## Setting the density of states near the Fermi level of CoPtO2 (R-3m) by variation of thickness of a film with (11-20) faces

The thickness of a film with (11-20) faces giving a density of states near the Fermi level of 0.53 states/eV per atom ± 0.01 states/eV per atom for CoPtO2 (R-3m) is sought. Runs are made with PBEsol in Quantum ESPRESSO. Only the settings 4.2, 5.6, 7 and 8.4 Å are available for calculation.

At 4.2 Å, 0.85 states/eV per atom is obtained. Since the first run, at the outermost setting, came out too high, the search is confined to the settings on one side of it. The next run, at 5.6 Å, gave 0.61 states/eV per atom. Right direction, too short a step. A run further on, at 8.4 Å, gives 0.53 states/eV per atom. This meets the target: 8.4 Å, with 0.53 states/eV per atom, after three runs.

All runs described above are listed below in the order in which they were carried out.

| thickness (Å) | DOS within 0.2 eV of the Fermi level (states/eV per atom) |
|---|---|
| 4.2 | 0.85 |
| 5.6 | 0.61 |
| 8.4 | 0.53 |